Log: screening crystals of space group Pm that contain arsenic by minimum direct gap

Target: a minimum direct gap of 0.370 eV, within 0.040 eV, among 8 crystals of space group Pm that contain arsenic. Calculations are PBEsol in ABINIT, one candidate per run. For each candidate I already have the mean atomic mass:

```
candidate      mean atomic mass (u)
Al5GaAs6                       54.5
Ga5InAs3P3                     65.1
Al3GaAs2P2                     45.3
GaInAsP                        72.6
Al2GaInSbAsP2                  62.1
Al2Ga2AsP3                     45.2
Ga5InAs4P2                     68.8
YAlGa2As4                      69.4
```

Among crystals of space group Pm that contain arsenic, a higher mean atomic mass has mostly gone with a smaller minimum direct gap in earlier results, so I let that guide the choice. Starting with Al2Ga2AsP3, I get a minimum direct gap of 1.315 eV. That is too high, so next is a crystal with a higher mean atomic mass: Ga5InAs3P3, at 65.1 u. It gives 0.721 eV. To bring the value down I chose GaInAsP, whose mean atomic mass of 72.6 u is higher. Its result is 0.245 eV. A straight line through the last two results puts the target at a mean atomic mass of about 70.6 u. Among those left, YAlGa2As4 comes nearest (69.4 u), and it gives 0.355 eV. Close enough to 0.370 eV. This is the one.